Finding the pressure that gives Ti (hcp) a chosen density

At which pressure does the density of Ti (hcp) come to 4.645 g/cm³, within 0.009 g/cm³? Calculations with MEAM in LAMMPS give the answer. Keep in mind that runs exist for 0, 1.5, 3 and 4.5 GPa only.

The search begins with a run at 0 GPa. The result is 4.581 g/cm³.

The value so far is too low. Since pressure raises the density, the next run moves to 1.5 GPa, which gives 4.641 g/cm³.

That is close enough to the target of 4.645 g/cm³, and the search ends after two runs.